The question for Pd2Ru3Si3Ge2 (Cmmm) is at which pressure its lattice parameter c reaches 2.9750 Å, within 0.0010 Å. We answer it with r2SCAN calculations in VASP. We can run the calculations at 0, 1.5, 3 and 4.5 GPa and at no other settings.

At 0 GPa, the first result is 2.9784 Å. So far the result is too high. We know that pressure usually shortens the lattice parameters, so that points to 1.5 GPa as the next setting. It gives 2.9722 Å. This one does not converge on a setting. The target, 2.9750 Å, lies between what 0 GPa and 1.5 GPa give, and both are outside the tolerance. 1.5 GPa comes closest with 2.9722 Å. Linear interpolation suggests about 0.8 GPa would hit it.